This report tracks a search among 13 crystals that contain magnesium for a minimum direct gap of 1.828 eV within 0.200 eV, using PBEsol in Quantum ESPRESSO, one candidate per run. The mean atomic mass is available for all candidates:

```
candidate    structure  mean atomic mass (u)
CaMgW2O8           I-4                    47
MgZrAl4N6           Cm                    26
Mg3ZnF8           C2/m                    24
Mg4CdO5           Immm                    29
MgZnGe2O6           R3                    33
Mg3ZnSe4          P3m1                    57
Mg6Te5Se         P-3m1                    72
Mg3Zn2HgO6          C2                    42
Mg3HgSe4         P-43m                    74
Mg2Cd2TeSe3       P3m1                    80
MgZnPbSe3         P3m1                    89
Mg3CdF8           C2/m                    28
MgCd4Te2Se3        R3m                    97
```

For crystals that contain magnesium, earlier results link a higher mean atomic mass mostly to a smaller minimum direct gap. The next candidate is chosen accordingly.

Mg3HgSe4 comes first and gives 1.308 eV. The value falls short, so we choose a lower mean atomic mass. Mg6Te5Se, with 72 u, gives 1.025 eV. The result for Mg6Te5Se moved away from the target, against the rule of thumb, so mean atomic mass is not all that counts. The search continues. Since the value is too low, we pick Mg3ZnSe4, whose mean atomic mass is lower at 57 u. The result is 1.872 eV. The calculation for Mg3ZnSe4 gives 1.872 eV, meeting the target. The search ends after three runs.